At which strain along [010] under uniaxial stress does the transverse strain of Na2SeO4 (Cmcm) reach 0.33 %? We allow a tolerance of 0.03 % and find the answer with PBEsol calculations in VASP. It helps to know from the start that runs are possible only at -1.5, -0.75, +0.75 and +1.5 % and at no setting in between.

Our first calculation is at +0.75 %, and the result is -0.15 %.

At this point the result is too low. Here a basic fact helps us: a crystal that is stretched in one direction usually shrinks across it. Following it, we choose -1.5 % for the next run and obtain 0.32 %. Because this is within the tolerance, the search is finished after two runs.